The question was at which biaxial strain in the (001) plane the maximum zone-centre phonon frequency without LO shift of ScNi (CsCl type) reached 178 cm⁻¹, within 1 cm⁻¹. It was answered with MACE-MPA-0 calculations in MACE 0.3.16. Runs were available for -3, -1.5, 0, +1.5 and +3 %, and only for these.

The first run, at 0 %, gave 171 cm⁻¹.

Too low so far. The direction could not be told from one run, so a run at −1.5 % was added, which gave 178 cm⁻¹. Since this met the target within the tolerance, the search was complete after two runs.